Goal: find the biaxial strain in the (0001) plane that brings the mean nearest-neighbour distance of B3Sb2P (P3m1) to 2.1235 Å within 0.0007 Å, using SevenNet-0 calculations in SevenNet 0.13.0. My runs are limited to -1, 0, +1 and +2 %.

The first run, at 0 %, gives 2.1286 Å.

Status: the value is too high. From physics, stretching a crystal usually moves its atoms apart. I therefore ran -1 % next, which returned 2.1238 Å. This is close enough to the target of 2.1235 Å, and the search ends after two runs.